At what biaxial strain in its plane does the electron affinity of TlBr (single layer) equal 2.37 eV to within 0.01 eV? This is determined by r2SCAN calculations in GPAW. The geometries were taken from a prior relaxation with PBE. Calculations are available only at the following settings: 0, +0.8, +1.6 and +3.2 %.

At +3.2 % the calculation yields 2.43 eV.

With +1.6 %, the next run gives 2.37 eV. This setting was chosen because the first run, made at the outermost available setting, gave a value above the target, which leaves settings on one side only.

The result lies within the tolerance, so the search ends here.